The question is which share of Sb replaced by As gives Ga2In4Sb3P3 (Cm) a formation energy of −0.178 eV/atom, with a tolerance of 0.005 eV/atom. MACE-MPA-0 calculations in MACE settle it. The available settings are 0, 33.3, 66.7 and 100 %. No other setting can be run.

The search begins at 66.7 %, with a result of −0.231 eV/atom. Since the result is too low and a single run says nothing about direction, 33.3 % is tried next. The result is −0.201 eV/atom. The last two runs, joined by a straight line, point to about 8 %. At 0 %, the nearest available setting, the result is −0.175 eV/atom. Since the result is within the tolerance, the search ends.

Taken together, the runs form the sequence shown in the table below, from first to last.

```
share replaced (%),formation energy (eV/atom)
66.7,-0.231
33.3,-0.201
0,-0.175
```